### Matching a required Debye temperature within crystals that contain silicon

The search covers 12 crystals that contain silicon, and ends when a candidate with a Debye temperature of 490.5 K, within 10.0 K, is found. Each MACE-MPA-0 calculation is done in MACE 0.3.16. Known values of mean atomic mass for the candidates are as follows.

```
candidate      structure  mean atomic mass (u)
Ni3IrSi4              Pm                    60
Y2Si3N4O3        P-42_1m                    31
Hf4WSi5             R-3m                   104
Pd4SiGe3              Pm                    84
Co3Ir2Si10          C2/m                    56
Hf2WMoSi8           C222                    72
Ti3PtSi4              Pm                    56
Si9Ge                I-4                    33
LaSi6             P4/nbm                    44
HfNb3Si3Ge            Pm                    77
CoRuSi2             P2_1                    54
Cd4SiGeSn2O12        R-3                    49
```

For crystals that contain silicon, previous results suggest that the Debye temperature is mostly lower when the mean atomic mass is higher, and the candidates are chosen with this in mind.

First, HfNb3Si3Ge is calculated: 435.0 K. The value is below the target. The next candidate has a lower mean atomic mass: Hf2WMoSi8, at 72 u, which gives 494.2 K. The search is complete after two runs, as this is the crystal sought.